The question was which of these 10 crystals that contain chromium has a volume per atom of 11.4 Å³, give or take 0.4 Å³. I ran the candidates one by one with PBE in VASP 6.6.1. The mean atomic mass is already known for every candidate. Here it is:

| candidate | structure | mean atomic mass (u) |
|---|---|---|
| Zr3CrN4 | R-3m | 48 |
| ZrNb2CrN4 | Cm | 48 |
| ErCr6Ge6 | P6/mmm | 70 |
| VCr2Te4 | C2/m | 95 |
| Cr3Fe2NiC | Fd-3m | 48 |
| Ti2CrCo3 | P6_3/mmc | 54 |
| Cr2NiP | I-4 | 48 |
| Zr4Cr4Si7 | I4/mmm | 51 |
| Zr9V4Cr | P6_3/mmc | 77 |
| TaCrO4 | Cmcm | 49 |

Among crystals that contain chromium, a higher mean atomic mass mostly goes with a larger volume per atom. That guides the choice here.

1. Zr9V4Cr came first, with a result of 19.6 Å³.
2. The result was above the target. So I went to a lower mean atomic mass and chose Zr3CrN4 (48 u). That gave 11.3 Å³.

Zr3CrN4 hits the target at 11.3 Å³, after two runs.